## Searching crystals of space group I-4m2 that contain carbon for a target Young's modulus

Goal: a Young's modulus of 59 GPa ± 7 GPa among 9 crystals of space group I-4m2 that contain carbon. Candidates are calculated one by one (PET-OMAD-S, UPET 0.3.1). Known volumes per atom of the candidates, from earlier calculations:

```
candidate  volume per atom (Å³)
Hf2Ti2CN                   14.3
TiMoC                      12.6
W2Si3C5                    11.3
Si5Ge3C2                   16.1
Ge3Pb5C2                   25.7
Nb2Ge2SnC                  19.9
Ta3WSi4C8                  12.0
Si5C                       16.3
TaNb2VC4                   10.5
```

Guide: for crystals of space group I-4m2 that contain carbon, earlier results show a lower Young's modulus mostly where the volume per atom is larger. First: W2Si3C5, giving 145 GPa. The result is too high. Si5Ge3C2, with the larger volume per atom of 16.1 Å³, follows and gives 159 GPa. Si5Ge3C2 contradicts the rule of thumb, moving away from the target. The volume per atom is not all that counts, and the search goes on. To come down, the search turns to a larger volume per atom: Nb2Ge2SnC (volume per atom 19.9 Å³) yields 55 GPa. This is the crystal sought. The search took three runs.